Which biaxial strain in the (001) plane gives CoIr2Ru (C2/m) an in-plane stress of 8.976 GPa, within 0.900 GPa? We answer this with PBE calculations in VASP. We treat the settings as a discrete list: -1.6, -0.8, +0.8 and +1.6 %. A run at any value outside this list is not possible.

Our first setting is +0.8 %. It gives 4.501 GPa.

The last value is too low, and more stretching needs more tensile stress. So we step to +1.6 %, where the calculation returns 8.668 GPa.

That value lies close enough to the target, 8.976 GPa, and we stop after two runs.